The question here is what thickness of a hydrogen-capped film with (10-10) faces brings the minimum direct gap of SiC (wurtzite) to 3.02 eV, within 0.03 eV. Runs with PBE+D3(BJ) in VASP are used to find it. Before these calculations, all structures were relaxed with a different method, PBE. Within this data set, results can only be looked up at 5.4, 10.7, 16.1 and 21.4 Å.

The search starts at 21.4 Å, where the result is 2.83 eV. The search started at one end of the available settings. That first value is too low, so the remaining candidates all lie on one side, and 10.7 Å comes next. Its result is 3.01 eV. That lies close enough to the target of 3.02 eV, so no further runs are needed.